Locating a specified band gap among crystals of four elements

Which of 11 crystals of four elements has a band gap of 1.29 eV within 0.20 eV? Candidates are calculated one at a time with G0W0@PBE in VASP 6.6.1. The crystal structures were relaxed beforehand with a different method, r2SCAN.

The table below gives the mean atomic mass of every candidate, which is known beforehand.

| candidate | structure | mean atomic mass (u) |
|---|---|---|
| KMgBiH6 | P3m1 | 30.9 |
| Cd2SiGeO6 | R3 | 42.2 |
| Al5GaSb2P4 | Cm | 47.7 |
| La2AlInO6 | R-3 | 51.6 |
| Ga4SbAs2P | P-42m | 72.7 |
| Ba2MgB2O6 | R-3m | 37.9 |
| SrSnB2O6 | R-3 | 32.4 |
| AlGa2AsP2 | P3m1 | 50.5 |
| K2NaRhF6 | Fm-3m | 31.8 |
| ScAl2GaO6 | R3 | 26.5 |
| AlGaIn4N6 | Cm | 53.3 |

Within crystals of four elements, earlier results link a higher mean atomic mass to a smaller band gap in most cases. The selection relies on this.

The search starts with La2AlInO6, which gives 5.98 eV. The result is above the target, so the next candidate has a higher mean atomic mass: Ga4SbAs2P, at 72.7 u. It gives 0.77 eV. Since the value falls short of the target, AlGaIn4N6 is chosen next for its lower mean atomic mass of 53.3 u. Result: 1.17 eV. Result accepted: AlGaIn4N6, with 1.17 eV. This meets the target of 1.29 eV after three runs.